# Search over share of C replaced by N for the lattice parameter c of SiC (P6_3mc)

Goal: find the share of C replaced by N at which the lattice parameter c of SiC (P6_3mc) reaches 10.055 Å, within 0.006 Å. Calculated with r2SCAN in VASP. Settings are limited to 0, 2.78, 6.25 and 25 %. Other values cannot be run.

At 0 % the value is 10.073 Å. The first run used the setting at one end of the range. Its value was too high. Only settings on one side are left, so 2.78 % is next. It gives 10.066 Å.

By a straight line through the last two points, the target lies at about 7.1 %. The run at 6.25 %, the closest setting available, gives 10.051 Å. That is within the tolerance. We stop here.

Table of runs, in order:

| share replaced (%) | c (Å) |
|---|---|
| 0 | 10.073 |
| 2.78 | 10.066 |
| 6.25 | 10.051 |